The question is which pressure brings the elastic constant C11 of Os (hcp) to 819.25 GPa, within 2.00 GPa. Calculations with PBEsol in Quantum ESPRESSO 7.5 answer it. Runs are possible only at 0, 1.5, 3 and 6 GPa.

First setting: 0 GPa. Result: 797.48 GPa. The first setting lay at the edge of the range. The resulting value was too low. The search could only continue in one direction. It continued with 1.5 GPa. The value there is 808.92 GPa.

The linear estimate from the last two runs is about 2.9 GPa. The closest setting on offer is 3 GPa. The result is 820.30 GPa. This is within the tolerance. The search ends.